## Selecting a candidate by band gap from crystals that contain scandium

Target: a band gap of 1.3 eV, within 0.1 eV, among 10 crystals that contain scandium. Each candidate is calculated in turn with PBEsol in VASP. From earlier calculations, the formation energy of each candidate is:

```
candidate,structure,formation energy (eV/atom)
ScAlSi2O7,C2,-3.1114
Sc2GeSnSb2S8,C222,-0.7982
ScGaCu2O4,P-31m,-1.8911
ScAl2GaN4,P4mm,-1.1893
ScPb2PSe6,Fm-3m,-0.2969
ScHfC2,R-3m,-0.6541
ScGaAs2,P3m1,-0.5195
Sc2AlSb3,P-6m2,-0.5347
Y3Sc2Ga3N8,Cm,-1.2500
ScNbPt2,Amm2,-0.8607
```

Guided by earlier results for crystals that contain scandium, where a higher formation energy mostly came with a smaller band gap, the search picks candidates accordingly. First up is ScPb2PSe6, at 0.0 eV. Since the result falls short, ScAl2GaN4 is chosen for its lower formation energy of -1.1893 eV/atom. Result: 0.6 eV. The value is below target. A lower formation energy should help, so ScGaCu2O4 (formation energy -1.8911 eV/atom) was run next and gives 1.6 eV. The value is above target. A higher formation energy should help, so Y3Sc2Ga3N8 (formation energy -1.2500 eV/atom) was run next and gives 1.4 eV. This is the crystal the search was looking for, so it ends here.